Locating the biaxial strain in the (110) plane that yields a desired mean nearest-neighbour distance for CaCoAgAs2 (I-4m2)

For CaCoAgAs2 (I-4m2), we vary the biaxial strain in the (110) plane until the mean nearest-neighbour distance matches 2.603 Å to within 0.001 Å, calculated with PBEsol in VASP 6.6.1. The accessible settings are restricted to -2.25, -1.5, -0.75 and 0 %.

We start at 0 % and obtain 2.624 Å.
The value obtained so far is too high. It is known that stretching a crystal usually moves its atoms apart, so the search moves to -1.5 % and obtains 2.608 Å.
From a straight line through the last two runs, the target lies near -1.97 %. Running at the nearest setting, -2.25 %, yields 2.601 Å.
The search ends without a matching setting. Adjacent settings -2.25 % and -1.5 % bracket the target of 2.603 Å, yet both miss the tolerance. The nearer result belongs to -2.25 % (2.601 Å), and interpolation gives an estimate of about -2.04 %.